Question: which of 9 carbon-doped crystals that contain phosphorus reaches a substitution energy of 3.84 eV, within 0.07 eV? Candidates are taken one by one and calculated with PBEsol in GPAW 26.7.0.

Here are the distances to the site's neighbours of all candidates, taken from earlier calculations.

| candidate | crystal structure | defect | mean distance to neighbours (Å) |
|---|---|---|---|
| SiP2 | Pa-3 | C-doped, cell of 24 atoms | 2.0043 |
| In3As2P | P3m1 | C-doped, cell of 24 atoms | 2.2252 |
| CaCd2P2 | P-3m1 | C-doped, cell of 30 atoms | 2.5553 |
| In3AsP2 | P-3m1 | C-doped, cell of 24 atoms | 2.4585 |
| Y2PF3 | Cmmm | C-doped, cell of 24 atoms | 2.5290 |
| Al4As3P | Pmm2 | C-doped, −2.4% biaxial strain in the (001) plane, cell of 32 atoms | 1.9887 |
| In4As3P | R3m | C-doped, cell of 32 atoms | 2.2201 |
| Ge2PBr | – | C-doped, sheet, cell of 32 atoms | 2.0489 |
| B12AsP | R3m | C-doped, cell of 56 atoms | 1.7696 |

In previous results for carbon-doped crystals that contain phosphorus, the substitution energy is mostly higher when the distance to the site's neighbours is larger. That trend guides which candidate to try.

The search begins with C-doped In3AsP2, whose substitution energy is 3.45 eV.

Too low, so a larger distance to the site's neighbours is wanted next. C-doped CaCd2P2, with 2.5553 Å, gives 3.83 eV.

The calculation for C-doped CaCd2P2 gives 3.83 eV, which meets the target. This took two runs.